This entry seeks the share of Zn replaced by Mg at which ZnSiN2 (R3m) has a lattice parameter c of 15.762 Å. A deviation of 0.020 Å is accepted. The runs use PET-OMAD-S+D3(BJ) in UPET. Each run must use one of the settings 0, 33.3, 66.7 and 100 %.

At 66.7 % the result is 15.717 Å. The result is too low. A second point is needed to find the direction. At 100 % the value is 15.771 Å. The result matches the target of 15.762 Å within the tolerance. The search stops after two runs. The exact target of 15.762 Å corresponds to roughly 94.4 %. This follows from interpolation between the runs.